**Matching a wanted density of states near the Fermi level within crystals of space group P4/mmm**

Which of 13 crystals of space group P4/mmm has a density of states near the Fermi level of 0.123 states/eV per atom, within 0.030 states/eV per atom? Candidates are calculated one at a time, using WC in Quantum ESPRESSO 7.5. Structure relaxation used a different method: r2SCAN. The table below gives the known mean atomic mass of each candidate.

```
candidate   mean atomic mass (u)
Al4CuRu                       45
MgNbPt2                      127
Sr2TiNbO6                     41
LiCuH2                        18
Ba2TiNbO6                     51
ZnPbTeS                      108
BaAl2SnO6                     41
Fe4Co5Ni                      58
Ti4Co4NiRu                    59
Sr2HfNbO6                     54
Ru2SiGe                       76
TaVRu2                       109
Sr2NbPbO6                     57
```

Among crystals of space group P4/mmm, a higher mean atomic mass mostly goes with a higher density of states near the Fermi level. Earlier results show this. The choice of candidate follows it. The search starts with Sr2TiNbO6. The result is 0.194 states/eV per atom. The result exceeds the target. So the search moves to a lower mean atomic mass, picking LiCuH2 (18 u). The result is 0.121 states/eV per atom. This crystal meets the target of 0.123 states/eV per atom. The search stops.